Looking through films that contain sulfur for the electron affinity we are after

Among 13 films that contain sulfur, which one has an electron affinity close to 4.8 eV? We accept anything within 0.1 eV. Each run is a PBE calculation in CP2K.

We start from what earlier calculations give us. That is the mean nearest-neighbour distance of every candidate, listed below.

| candidate | crystal structure | film | mean nearest-neighbour distance (Å) |
|---|---|---|---|
| BaS(110) | rock salt | 15.7 Å | 3.1485 |
| ScCuS2(11-20) | P3m1 | 7.4 Å | 2.3202 |
| Zr3S2O4(100) | – | 8 Å, S at the surface | 2.1246 |
| AgGaS2(110) | I-42d | 6.1 Å | 2.3119 |
| Al2CS(11-20) | R3m | 5.2 Å | 1.9976 |
| BaSn2PbS4(010) | – | 12 Å, Pb at the surface | 2.6886 |
| Sn2Pb3S5(001) | – | 15 Å, Sn at the surface | 2.8203 |
| Al2Rh4S9(0001) | – | 8 Å, Al at the surface | 2.3331 |
| PbS(110) | rock salt | 8.5 Å | 2.7762 |
| BaSrSn2S4(010) | – | 12 Å, Sr at the surface | 2.7206 |
| Cd2SeS(11-20) | R3m | 8.6 Å | 2.5516 |
| Hf3S2O4(101) | – | 9 Å, S at the surface | 2.2533 |
| Sn2SeS(11-20) | R-3m | 4.2 Å | 2.7068 |

We can lean on earlier results for films that contain sulfur. In those, the electron affinity is mostly smaller where the mean nearest-neighbour distance is larger. So we pick candidates with that in mind.

We start with BaSn2PbS4(010). The result is 3.2 eV.

That is too low. So we want a crystal whose mean nearest-neighbour distance is smaller. We take Zr3S2O4(100), with a mean nearest-neighbour distance of 2.1246 Å. It gives 5.2 eV.

Fit a line through the two latest results. It suggests a mean nearest-neighbour distance of roughly 2.2374 Å. Among the rest, Hf3S2O4(101) is closest with 2.2533 Å. That gives 4.8 eV.

That result falls inside the tolerance. The search ends here with this crystal, after three runs.